### Progress on matching a set shear modulus among crystals of space group P4mm

The question for this part of the work was which of 12 crystals of space group P4mm reaches a shear modulus of 27.6 GPa, within 2.0 GPa. We answered it with SevenNet-l3i5 calculations in SevenNet, one candidate after another. As a starting point, the volume per atom of each candidate, obtained in earlier calculations, is given in the table below.

| candidate | volume per atom (Å³) |
|---|---|
| RuWSi3Ge | 13.878 |
| ZnCuSn2O4 | 16.226 |
| TiVMnFe | 12.536 |
| BaTaNO2 | 14.467 |
| TaWSi3Ge | 14.532 |
| Co3Ni3Cu2 | 11.072 |
| Hf5Nb3C8 | 12.141 |
| Ti2Ga2GeSn | 17.974 |
| SrTaNO2 | 13.716 |
| AlCoAgPt | 14.241 |
| Mn2Cu2PbAs | 16.098 |
| CaTaNO2 | 13.548 |

For crystals of space group P4mm, previous results indicate that the shear modulus tends to be lower where the volume per atom is larger, and the choice of the next candidate followed this trend.

The search opened with Co3Ni3Cu2, which gave 80.8 GPa. With the value above the target, we moved to SrTaNO2, whose volume per atom of 13.716 Å³ is larger, and found 75.2 GPa. Since the value lay above the target, the next candidate was ZnCuSn2O4, which has a larger volume per atom of 16.226 Å³, and its calculation returned 22.3 GPa. The last two results, joined by a straight line, suggest a volume per atom of about 15.975 Å³. The nearest remaining candidate is Mn2Cu2PbAs (16.098 Å³), for which we found 27.1 GPa. This is the crystal that was sought, so the search ended here after four runs.